**Finding the right biaxial strain in the (110) plane for a chosen maximum atomic spin moment in TiVO4 (I-4m2)**

At which biaxial strain in the (110) plane does the maximum atomic spin moment of TiVO4 (I-4m2) reach 0.747 μB, within 0.004 μB? Calculations with PBEsol in Quantum ESPRESSO 7.5 can answer this. Runs were possible at a fixed set of settings only. These were -2.4, -1.2, 0, +1.2 and +2.4 %.

The search begins at 0 %, with a result of 0.723 μB. This falls short of the target. A single run cannot show the trend, so we test −1.2 %. It gives 0.698 μB. Draw a straight line through the last two points. It reaches the target near +1.2 %. At +1.2 %, the nearest option, the result is 0.745 μB. That is within the tolerance, and the search ends.